Finding the pressure that gives Ti (hcp) a chosen Drude plasma energy

For Ti (hcp), we look for the pressure that gives a Drude plasma energy of 4.027 eV (within 0.006 eV). Calculations with r2SCAN in the unnamed plane-wave code will tell us. We can only run the calculation at a fixed set of settings. These are 0, 1.5, 3 and 4.5 GPa.

Our starting point is 0 GPa. There the value is 3.903 eV. We started at the extreme setting. The value was too low. So we can only move in one direction, and 3 GPa comes next. It gives 3.984 eV. A linear estimate from the last two runs puts the target near 4.6 GPa. We take the closest setting we have, 4.5 GPa. The result is 4.025 eV. This is within the tolerance, and the search ends. In total we made three runs.